At which biaxial strain in the (0001) plane does the maximum zone-centre phonon frequency without LO shift of LiAlS2 (P3m1) reach 556.05 cm⁻¹, give or take 2.00 cm⁻¹? Calculations with PBEsol in VASP 6.6.1 can answer that. Results can be obtained for -3, -1.5, 0, +1.5 and +3 % and nothing in between.

At 0 %, the first calculation comes out at 561.60 cm⁻¹. That lies above the target. To see which way to go, a second run is made at +1.5 %, and it gives 552.75 cm⁻¹. Neither 0 % nor +1.5 % works. These neighbouring settings give results on either side of the target of 556.05 cm⁻¹, but both fall outside the tolerance. The best we can do is +1.5 %, which gives 552.75 cm⁻¹, while a straight line between the two results crosses the target at about +0.9 %.